# Target mean nearest-neighbour distance for TaNO (P2_1/c): search over strain along [001] under uniaxial stress

At which strain along [001] under uniaxial stress does the mean nearest-neighbour distance of TaNO (P2_1/c) reach 2.0360 Å, within 0.0005 Å? Calculations with PBE in SIESTA 5.4.2 answer this. Only the settings -3.6, -2.4, -1.2 and 0 % are available for runs.

At -3.6 %, the first calculation gives 2.0410 Å. The first run was made at an end of the range, and its value exceeds the target. This leaves settings on one side only, and -1.2 %, run next, gives 2.0326 Å. From a straight line through the last two results, the target lies near -2.2 %. At -2.4 %, the closest available setting, the result is 2.0359 Å. The tolerance is met, which completes the search after three runs.

For reference, the runs described above are listed below in the order they were carried out.

```
strain (%)  mean nearest-neighbour distance (Å)
-3.6                                     2.0410
-1.2                                     2.0326
-2.4                                     2.0359
```